The target for NiRu (P4/mmm) is a Fermi velocity of 4.13 ×10⁵ m/s, within 0.01 ×10⁵ m/s. The setting to find is the strain along [100] under uniaxial stress, and r2SCAN calculations in VASP are used for it. The available settings are -1.5, 0, +1.5 and +3 %, and no others.

The search begins at 0 %, with a result of 4.09 ×10⁵ m/s. The value is below the target. To see which way the setting acts, we try -1.5 % and get 4.03 ×10⁵ m/s. The last two runs, joined by a straight line, point to about +1.0 %. So the next run is at +1.5 %, the nearest setting available, and it gives 4.13 ×10⁵ m/s. That is within the tolerance, so the search stops here.